Among 10 crystals that contain tungsten, we searched for one with a density of 4.9 g/cm³, within 0.2 g/cm³, calculating one candidate at a time with CP2K at the PBE level. For every candidate, the mean atomic mass was available beforehand and is given below.

| candidate | structure | mean atomic mass (u) |
|---|---|---|
| Ti4Ni2WMoSi8 | Cm | 50.83 |
| NbWCN | Pm | 75.69 |
| Ta2W2Mo2As5P | Cm | 110.59 |
| Nb2V2WMo | C2/m | 94.58 |
| CsSrNbWO6 | F-43m | 59.33 |
| Ca2WSeO8 | I-4 | 39.25 |
| W3SO12 | Pmmm | 48.47 |
| K2WCl6 | Fm-3m | 52.75 |
| NbWSiC | P4/mmm | 79.21 |
| RbWO3 | cubic perovskite | 63.46 |

Among crystals that contain tungsten, a higher mean atomic mass has mostly gone with a higher density in earlier results, and the choice of candidates is guided by this.

1. We began with NbWSiC, whose density comes out as 9.7 g/cm³.
2. Being too high, this led us to a candidate with a lower mean atomic mass, namely Ca2WSeO8 (39.25 u), for which the calculation gives 4.9 g/cm³.

Since this lies within the tolerance, this crystal is the one that was looked for, and two runs were needed in all.